### Finding the strain along [010] under uniaxial stress at which LaLuO3 (Pnma) reaches a chosen mean nearest-neighbour distance

Calculations with PBE in VASP 6.6.1 are used to find out which strain along [010] under uniaxial stress brings the mean nearest-neighbour distance of LaLuO3 (Pnma) to 2.2327 Å, to within 0.0020 Å. It should be kept in mind that runs are possible only at -3, -1.5, 0, +1.5 and +3 %.

At 0 %, the first calculation gives 2.2401 Å. At this stage the value is too high. Since stretching a crystal usually moves its atoms apart, the search moved to -3 %, and the calculation there gave 2.2285 Å.

Drawing a straight line through the last two results puts the target at about -1.9 %. The closest available setting is -1.5 %, and there the value is 2.2366 Å. In the end, no setting meets the tolerance. The target of 2.2327 Å is bracketed by the neighbouring settings -3 % and -1.5 %, of which -1.5 % is closer, giving 2.2366 Å. If the result changes linearly between them, the target would be reached at about -2.2 %.

For reference, the runs described so far are summarised below in the order in which they were done.

```
strain (%),mean nearest-neighbour distance (Å)
0,2.2401
-3,2.2285
-1.5,2.2366
```